Out of 11 crystals of three elements, we want one whose volume per atom comes to 14.69 Å³, with a tolerance of 0.80 Å³. The volume per atom is computed with r2SCAN in the unnamed code, one candidate after another.

Before starting, here is the mean atomic mass of every candidate, taken as known.

```
candidate  structure  mean atomic mass (u)
Pb4Se3S        P-6m2                 137.2
Y3InN4        I4/mmm                  54.7
HfGeSe        P4/nmm                 110.0
CuAgRu          P3m1                  90.8
TiNb3O8         Cmmm                  37.9
TlBiS2         P-6m2                 119.4
Al5InSb6        C222                  81.7
Mo2SiC         P-6m2                  58.0
GaIn3S4         Cmmm                  67.8
Mg3ZnF8         Immm                  24.2
GeSiC2         P-4m2                  31.2
```

We can use a trend from earlier results here. For crystals of three elements, those with a higher mean atomic mass mostly also have a larger volume per atom.

1. We start with TlBiS2, which gives 30.68 Å³.
2. Too high. We pick Y3InN4, whose mean atomic mass is lower at 54.7 u, and obtain 14.23 Å³.

Its value is close enough to 14.69 Å³, which makes it the crystal we wanted. The search took two runs.